At which strain along [100] under uniaxial stress does the mean nearest-neighbour distance of ScCoSi (Pnma) reach 2.419 Å, within 0.001 Å? This is answered by calculations with PBEsol in VASP. The possible settings for a run are limited to -2.25, -1.5, -0.75 and 0 %, so the answer has to be found among these values.

Run 1 is made at 0 %. It gives 2.427 Å. The present result is too high, and stretching a crystal usually moves its atoms apart. This points to -1.5 % as the next setting. There the value comes out at 2.422 Å. Assuming a straight-line dependence through the last two runs, the target would be met at about -2.40 %. At -2.25 %, the nearest available setting, the result is 2.419 Å. The result lies close enough to the target of 2.419 Å, and the search stops after three runs.